For Ba2CuO3 (Immm), runs with LDA in Quantum ESPRESSO were used to locate the biaxial strain in the (001) plane that gives a density of 6.39 g/cm³ ± 0.01 g/cm³. Results exist for the settings 0, +1.2, +2.4 and +3.6 % only. Intermediate settings were not computed.

The run at 0 %, the first of the series, gives 6.59 g/cm³. As stretching a crystal usually lowers its density, and the value obtained so far was too high, the search continued with +2.4 %. The result was 6.39 g/cm³. This is within the tolerance, and the search ends here.